# Finding the biaxial strain in the (0001) plane that gives InAgO2 (R-3m) the wanted density

Goal: find the biaxial strain in the (0001) plane that brings the density of InAgO2 (R-3m) to 6.88 g/cm³, give or take 0.01 g/cm³. Method: PBE, code: VASP. Only -0.5, 0, +0.5 and +1 % are available as settings for a run.

We start at -0.5 % and get 6.93 g/cm³.

The value so far is too high. Since stretching a crystal usually lowers its density, the next setting to try is 0 %, which gives 6.88 g/cm³. This is within the tolerance, and the search is complete after two runs.